### AlGa3As2P2 (Amm2): strain along [010] under uniaxial stress required for a target mean nearest-neighbour distance

The question is at which strain along [010] under uniaxial stress the mean nearest-neighbour distance of AlGa3As2P2 (Amm2) reaches 2.4037 Å, within 0.0010 Å. Calculations with PBE in VASP 6.6.1 answer it. Calculations are available only at -2.4, -1.2, 0, +1.2 and +2.4 %.

The search starts at 0 %, which gives 2.4176 Å.

Since stretching a crystal usually moves its atoms apart and the present value is too high, -2.4 % is the natural next setting. It yields 2.4036 Å. With this value inside the tolerance, no further runs are needed.